This section identifies which of 13 crystals of space group Pmn2_1 reaches a mean nearest-neighbour distance of 2.3866 Å to within 0.0300 Å. Each candidate is calculated in turn with PET-OMAD-S+D3(BJ) in UPET 0.3.1. The mean atomic mass of each candidate is already known and is listed below.

```
candidate  mean atomic mass (u)
W2TeS3                     98.6
ScNbO4                     33.6
GaInAs2                    83.6
GaAlP2                     39.7
InAlSb2                    96.3
W2SeS3                     90.5
InAlN2                     42.5
GaInP2                     61.6
WMoTe2SeS                 107.7
WMoTe3S                   115.8
SnSiO4                     35.1
WMoSe3S                    91.5
GaAlN2                     31.2
```

The choice of candidates follows a trend from earlier results for crystals of space group Pmn2_1: a higher mean atomic mass mostly comes with a larger mean nearest-neighbour distance.

As the first candidate, InAlSb2 has a mean nearest-neighbour distance of 2.6690 Å. To lower the result, we select GaInP2, with a lower mean atomic mass of 61.6 u. Its value is 2.3778 Å. This matches the target of 2.3866 Å, so the search ends with this crystal.